**Screening crystals of three elements by volume per atom**

Which of 9 crystals of three elements has a volume per atom of 24.1 Å³, to within 0.8 Å³? The volume per atom is calculated for one candidate at a time, with MACE-MPA-0+D3(BJ) in MACE. The mean atomic mass needs no calculation, as it is known for all candidates. It is shown in the table below.

<table>
<tr><th>candidate</th><th>structure</th><th>mean atomic mass (u)</th></tr>
<tr><td>HfSnSe4</td><td>P-3m1</td><td>102.18</td></tr>
<tr><td>MoSeS</td><td>P-6m2</td><td>68.99</td></tr>
<tr><td>HfSn2Se6</td><td>C2/m</td><td>98.86</td></tr>
<tr><td>CaBrCl</td><td>P2/m</td><td>51.81</td></tr>
<tr><td>Bi4Te3Se3</td><td>Pm</td><td>145.56</td></tr>
<tr><td>GaInO3</td><td>Cm</td><td>46.51</td></tr>
<tr><td>Ca2OsH6</td><td>Fm-3m</td><td>30.71</td></tr>
<tr><td>GeSn4Se10</td><td>P-3m1</td><td>89.15</td></tr>
<tr><td>ZrTiO4</td><td>P4/nbm</td><td>33.85</td></tr>
</table>

Previous work on crystals of three elements shows that a higher mean atomic mass mostly comes with a larger volume per atom, which gives us a sensible order in which to try the candidates.

First, CaBrCl is calculated, giving a volume per atom of 29.9 Å³.

This is too high, so the next candidate should have a lower mean atomic mass: Ca2OsH6, with 30.71 u. It gives 10.2 Å³.

The last two results, joined by a straight line, point to a mean atomic mass near 45.60 u. We therefore try GaInO3 (46.51 u), the nearest remaining candidate, and obtain 12.2 Å³.

After three runs, the search stops without a match. Judging by the results so far and the rule that guided the search, the crystal we want should have a mean atomic mass between 46.51 u and 51.81 u, but none of the untried candidates falls in that range. The closest result was that of CaBrCl, at 29.9 Å³.